At which biaxial strain in its plane does the maximum zone-centre phonon frequency without LO shift of ZrSeS (single layer) come to 312.7 cm⁻¹, within 0.7 cm⁻¹? Calculations with PBEsol, run in VASP, are used to find out. Runs can be carried out at 0, +0.5, +1 and +2 %, and nowhere in between.

The search begins at +2 %, which gives 305.5 cm⁻¹. A value below the target from the first run, taken at an end of the range, leaves only one direction open. Next in that direction is +1 %, with a result of 312.8 cm⁻¹.

That is close enough to the target of 312.7 cm⁻¹, and the search stops after two runs. By interpolation, a value of exactly 312.7 cm⁻¹ corresponds to about +1.014 %.